There are 11 crystals of four elements to choose from, and the one wanted has a maximum zone-centre phonon frequency without LO shift of 707.30 cm⁻¹, to within 20.00 cm⁻¹. Its maximum zone-centre phonon frequency without LO shift is found by calculations with MACE-MPA-0 in MACE 0.3.16, done for one candidate after another.

The mean atomic mass of each candidate is already known and is listed in the table below.

| candidate | mean atomic mass (u) |
|---|---|
| TiNb4CN4 (P3m1) | 48.8 |
| MgIrPb2O6 (Fm-3m) | 72.7 |
| ScInPdPt (F-43m) | 115.3 |
| Ni3RuSi3Ge (R3) | 54.3 |
| Sc2FeBiO6 (R3) | 45.1 |
| Sr2ZrPbO6 (Pmm2) | 57.0 |
| Al8Cu2PtRh (C222) | 53.4 |
| HfWTe2Se2 (P2/m) | 129.2 |
| Hf2Ti3CrN6 (P-6) | 53.1 |
| Cd2CuSnO4 (Pmm2) | 58.9 |
| HfTi2RuO8 (C2/m) | 41.9 |

For crystals of four elements, previous calculations suggest that a higher mean atomic mass usually goes together with a smaller value of the maximum zone-centre phonon frequency without LO shift. The search made use of this trend.

1. Al8Cu2PtRh is calculated first, with a result of 333.62 cm⁻¹.
2. Since the result is below the target, a crystal with a lower mean atomic mass is chosen next. This is HfTi2RuO8, whose mean atomic mass is 41.9 u, and it gives 710.91 cm⁻¹.

With 710.91 cm⁻¹, HfTi2RuO8 is close enough to 707.30 cm⁻¹, and the search ends after two runs.